The goal is a lattice parameter a of 5.438 Å for Ge (diamond), give or take 0.010 Å. The question is what share of Ge replaced by Si gets there. We use Tersoff calculations in LAMMPS to find out. Runs were possible at a fixed set of settings only. These were 0, 25, 50, 75 and 100 %.

The first run is at 50 %. It gives 5.542 Å.

The result is above the target. We need a second point to learn the direction. At 0 %, we get 5.657 Å.

A linear estimate from the last two results points to about 95 %. We run the closest setting, 100 %, and get 5.432 Å.

This is close enough to the target of 5.438 Å. The search stops after three runs.